Crystals of space group Cm screened for a given minimum optical phonon frequency

The task was to find which of 12 crystals of space group Cm had a minimum optical phonon frequency of 35 cm⁻¹, within 4 cm⁻¹. The minimum optical phonon frequency was calculated with PET-OMat-S in UPET for one candidate at a time.

For each candidate, the bulk modulus was available from previous calculations. These values are listed here.

| candidate | bulk modulus (GPa) |
|---|---|
| Ga5InAs2P4 | 65.57 |
| AlGa5Bi6 | 36.03 |
| ZrSi5Ge4C2 | 87.74 |
| NiIr2RuSi8 | 167.69 |
| Zn3HgSe2S2 | 56.06 |
| Ni7IrSi8 | 170.48 |
| In8SbP7 | 53.34 |
| TaNb2P3 | 191.39 |
| Cu4AgRh | 144.79 |
| Ni5Pt3Si8 | 169.05 |
| CdPbSeS | 22.63 |
| Al5GaSb3P3 | 58.09 |

Among crystals of space group Cm, earlier results indicated that the minimum optical phonon frequency was mostly higher where the bulk modulus was higher. The search was guided by this. Ni5Pt3Si8 was taken first, and its minimum optical phonon frequency came out at 77 cm⁻¹. The result was above the target, and we moved to a lower bulk modulus with ZrSi5Ge4C2 (87.74 GPa), which gave 44 cm⁻¹. A linear estimate based on the last two results gave a bulk modulus of about 65.56 GPa. Ga5InAs2P4, with 65.57 GPa, came nearest of the candidates left and gave 48 cm⁻¹. With Ga5InAs2P4, the result moved away from the target although the rule of thumb suggested otherwise, so the bulk modulus was not the only factor at work. The search continued. With the result too high, we chose AlGa5Bi6, whose bulk modulus of 36.03 GPa was lower. Its calculation gave 27 cm⁻¹. Drawing a straight line through the last two results gave a bulk modulus of about 47.28 GPa for the target. We chose In8SbP7, whose bulk modulus of 53.34 GPa was nearest among those left, and obtained 32 cm⁻¹. This was the crystal in question, found after five runs.